Cadmium-doped crystals screened for a target substitution energy

The question is this. Which of 9 cadmium-doped crystals has a substitution energy of 1.027 eV, within 0.060 eV? The substitution energy is calculated for one candidate at a time, with PBE in VASP.

For each candidate, the distance to the site's neighbours has already been calculated. We collect these values here.

```
candidate  crystal structure                                                                defect  mean distance to neighbours (Å)
Al10WMo                 P312                                            Cd-doped, cell of 36 atoms                            2.857
GaN                 wurtzite  Cd-doped, +4.5% biaxial strain in the (0001) plane, cell of 36 atoms                            2.245
Mn2BiSbO6                 R3                                            Cd-doped, cell of 30 atoms                            2.293
BaHg               CsCl type                                            Cd-doped, cell of 32 atoms                            3.666
BaGaCuP2               I-4m2                                            Cd-doped, cell of 25 atoms                            2.629
Mg2Mn2N                 Cmmm                                            Cd-doped, cell of 30 atoms                            2.988
Al3Ga3PN5               P3m1                                            Cd-doped, cell of 36 atoms                            2.238
MgAl2                   Cmcm                                            Cd-doped, cell of 36 atoms                            3.020
AlGa2Sb3                  Cm                                            Cd-doped, cell of 24 atoms                            2.789
```

Among cadmium-doped crystals, a larger distance to the site's neighbours mostly goes with a lower substitution energy. We use this to guide the search.

The starting candidate is Cd-doped GaN. The value obtained is 3.156 eV. Too high. We move to a larger distance to the site's neighbours and select Cd-doped Mg2Mn2N, with 2.988 Å. There the value is -1.188 eV. On a linear estimate, the target corresponds to a distance to the site's neighbours of about 2.609 Å. The nearest remaining candidate is Cd-doped BaGaCuP2, with a distance to the site's neighbours of 2.629 Å. It yields 0.366 eV. The value is too low. A smaller distance to the site's neighbours is called for, so Cd-doped Mn2BiSbO6 comes next (2.293 Å). The result is 1.458 eV. This search closes without a result after four runs. Its guiding rule and the values found so far point to a distance to the site's neighbours above 2.293 Å and below 2.629 Å. No candidate left untried lies in that window. The best approach was 1.458 eV, for Cd-doped Mn2BiSbO6.